Target: a band gap of 3.950 eV, within 0.200 eV. The candidates are 13 crystals of space group P-3m1. We run optB88-vdW calculations in SIESTA 5.4.2, one crystal after another.

The mean nearest-neighbour distance of every candidate is already known from earlier calculations. Here they are.

| candidate | mean nearest-neighbour distance (Å) |
|---|---|
| GeSb4Te7 | 3.07 |
| K2PtF6 | 2.15 |
| HfSnS4 | 2.59 |
| Ga2Ge2Te5 | 2.89 |
| As4SeS | 2.61 |
| CrSe2 | 2.52 |
| YScAl2O6 | 1.94 |
| Lu2O3 | 2.24 |
| TiAl2Ru3 | 2.61 |
| NbAl2Ru3 | 2.63 |
| Al2InN3 | 2.13 |
| CdZnS2 | 2.46 |
| Sc2Ge2S5 | 2.63 |

For crystals of space group P-3m1, earlier results link mean nearest-neighbour distance and band gap. As the mean nearest-neighbour distance rises, the band gap usually falls. The choice follows that link.

1. First up is CdZnS2, with a band gap of 1.036 eV.
2. Since the value is too low, we look for a smaller mean nearest-neighbour distance. YScAl2O6 has 1.94 Å. It gives 3.927 eV.

This crystal meets the target of 3.950 eV within the tolerance. We stop here, after two runs.